Question: at which share of Cu replaced by Pd does the density of Cu3Ag3Sn2 (Pmm2) reach 10.3 g/cm³, within 0.1 g/cm³? Answered by calculations with PBEsol in the unnamed code. Given: calculations can be carried out at 0, 33.3, 50, 83.3 and 100 % and at no intermediate or further setting.

Run 1 (100 %): 10.9 g/cm³. Since the first run already sat at an end of the range and came out too high, every remaining candidate lies on one side of it. Next: 50 %. Result: 10.3 g/cm³. The result lies within the tolerance around the target 10.3 g/cm³. The search stops after two runs.